Searching among crystals that contain silicon for a crystal with a chosen band gap

Calculations at the HSE06 level in the unnamed plane-wave code are used here to find, one by one, which of 12 crystals that contain silicon has a band gap of 4.9 eV, within 0.3 eV. All structures come from an earlier relaxation with PBEsol.

The table gives the known mean atomic mass of every candidate.

| candidate | mean atomic mass (u) |
|---|---|
| LuScSiGeO7 (P1) | 39.3 |
| CaCo2Si2 (I4/mmm) | 42.8 |
| MnCo2Si (Heusler) | 50.2 |
| Sr3TaAl3Si2O14 (P321) | 35.0 |
| SiO2 (rutile) | 20.0 |
| Li4Mg2SiGeO8 (Pm) | 19.1 |
| Si14GeSn (P-42m) | 36.5 |
| Si3Ge3N8 (P-6) | 29.6 |
| SnSiO4 (I4_1/amd) | 35.1 |
| Hf2SiGeTe2 (P-4m2) | 118.8 |
| Hf2TiSiO8 (I-4m2) | 46.7 |
| ZrSiO4 (Cmmm) | 30.6 |

For crystals that contain silicon, earlier results indicate that band gap mostly falls where mean atomic mass is higher. The search uses this to pick candidates. The search begins with Li4Mg2SiGeO8, which gives 6.1 eV. Since the result is too high, Si3Ge3N8 is chosen next for its higher mean atomic mass of 29.6 u, and it gives 4.8 eV. This crystal is the one that was looked for, and the search ends here.